# Screening of crystals of space group P3m1 for density

Among 12 crystals of space group P3m1, a crystal with a density of 3.58 g/cm³ within 0.10 g/cm³ is sought. The density is obtained for one candidate after another from PBEsol calculations in ABINIT 10.8.3.

The mean atomic mass of each candidate is already known and is listed below.

```
candidate   mean atomic mass (u)
Nb2CN                       53.0
AlInP2                      50.9
AlGePbH                     77.0
Al2InP2N                    40.8
Al2GaSbP2                   51.2
MgZn2Se3                    65.3
SnC7                        25.3
TiSiC2                      25.0
GaBP2                       35.6
CdSnTeSe                   109.4
Mg2Cd2SeS3                  56.1
GaBN2                       27.1
```

Within crystals of space group P3m1, earlier results show a higher density for most of those with a higher mean atomic mass. This serves as a guide in choosing among the candidates.

The first candidate is CdSnTeSe, whose density comes out as 5.55 g/cm³. To lower the result, the next crystal has a lower mean atomic mass: MgZn2Se3, at 65.3 u. Its calculation gives 4.61 g/cm³. With the result too high, a candidate with a lower mean atomic mass is selected, namely Al2InP2N at 40.8 u. It yields 3.65 g/cm³. This crystal meets the target of 3.58 g/cm³ within the tolerance and is the one sought.